The question was which of 11 crystals that contain indium has a shear modulus of 93.9 GPa, within 3.0 GPa. I calculated the shear modulus one candidate at a time with PET-OMAD-S+D3(BJ) in UPET. For each candidate, the formation energy is known from previous calculations:

```
candidate          formation energy (eV/atom)
GaIn2Sb3 (Imm2)                        -0.009
YInN2 (R-3m)                           -1.004
Sc2GaIn3N6 (C2/m)                      -0.718
YInN2 (I4_1/amd)                       -0.973
ScAlIn2N4 (Cm)                         -0.829
GaIn4Sb2As3 (Cm)                       -0.073
AlIn4As5 (R3m)                         -0.158
InAs (wurtzite)                        -0.123
AlGaInP3 (P3m1)                        -0.329
ScInN2 (P3m1)                          -0.948
AlIn4Sb3P2 (R3m)                       -0.011
```

For crystals that contain indium, previous results suggest that the formation energy and the shear modulus mostly move in opposite directions. Candidates with a higher formation energy should therefore have a lower shear modulus, and I chose on that basis.

Starting with AlIn4Sb3P2, I got a shear modulus of 20.2 GPa.

That is too low, so the next candidate needed a lower formation energy: ScInN2, with -0.948 eV/atom. It gave 43.7 GPa.

Since the result was too low, I moved to a crystal with a lower formation energy, YInN2 (R-3m) (-1.004 eV/atom), and got 93.8 GPa.

That puts it within the tolerance, so I stopped the search with this crystal.